We look for a Young's modulus of 126.86 GPa, to within 8.00 GPa, among 11 crystals of space group R-3m, calculating the candidates one by one with SevenNet-l3i5 in SevenNet 0.13.0. The following table summarises what earlier calculations tell us about the volume per atom of each candidate.

```
candidate   volume per atom (Å³)
Al2BiP                     21.40
LaTaTe2O2                  20.79
AlGa3Ag4O8                 12.25
Cs2LiLuCl6                 30.10
LiAlO2                      8.30
BaPd4O8                    16.18
CoPtSi4                    14.23
AlInTe2                    29.33
Ta8C5                      13.30
MgGeO2                     11.52
Ta5Al2C3                   13.86
```

For crystals of space group R-3m, earlier results suggest that the Young's modulus is mostly lower where the volume per atom is larger. We let this guide the search.

Our first choice is CoPtSi4. Its Young's modulus is 83.84 GPa. The result is below the target, so we pick a crystal with a smaller volume per atom. LiAlO2, at 8.30 Å³, gives 224.12 GPa. Going by a linear estimate through the last two results, the target lies at a volume per atom near 12.41 Å³. Among the remaining crystals, AlGa3Ag4O8 is closest with 12.25 Å³, and it gives 124.58 GPa. The value agrees with the target within the tolerance, and the search is complete after three runs.